At which share of Hf replaced by Ti does the lattice parameter a of ZrHf3O8 (I-42m) reach 5.07 Å, within 0.01 Å? Calculations with r2SCAN in the unnamed code are used to answer this. Calculations are available at 0, 33.3, 66.7 and 100 % and at no other settings.

The first run, at 100 %, gives 4.85 Å. The first run was placed at one end of the range of settings, and its result came out too low. Only settings on one side are left to try, so the search moves to 33.3 %, which gives 5.02 Å. Fitting a straight line to the last two runs gives an estimate of about 14 % for the target. With 0 % as the nearest available setting, the result is 5.07 Å. Since this falls within the tolerance, the search is complete.